Goal: a density of 6.4 g/cm³ for Sr2RhO4 (I4/mmm), within 0.1 g/cm³, by choosing the pressure. Method: PET-OMat-S, run in UPET. Only the settings 0, 5, 10 and 15 GPa are open to us.

First run: at 10 GPa, the result is 6.2 g/cm³. At this point the value is too low. A known fact helps here: pressure raises the density. It points the search toward 15 GPa. The value for 15 GPa is 6.4 g/cm³. This meets the target within the tolerance. The search took two runs.